Search over biaxial strain in the plane normal to [111] for a target energy above the undeformed crystal of Sn (diamond)

The target was an energy above the undeformed crystal of 3.8 meV/atom, within 0.7 meV/atom, for Sn (diamond), to be reached by choosing the biaxial strain in the plane normal to [111]. The calculations were done with r2SCAN in the unnamed code. The settings open to the runs were limited to -2.5, -2.08, -1.67, -1.25, -0.83 and -0.42 %.

A first run was made at -2.08 %, giving 9.6 meV/atom. At this point the result was too high. It is known that the energy rises as the crystal is deformed further, so the search moved to -1.67 %. This gave 6.1 meV/atom. The last step went the right way but not far enough, so the next run was at -0.83 %, further on. It gave 1.5 meV/atom. The runs at -1.67 % and -0.83 % bracketed the target. A run at -1.25 %, between the two, gave 3.4 meV/atom. The result matched the target of 3.8 meV/atom within the tolerance, and no further runs were made.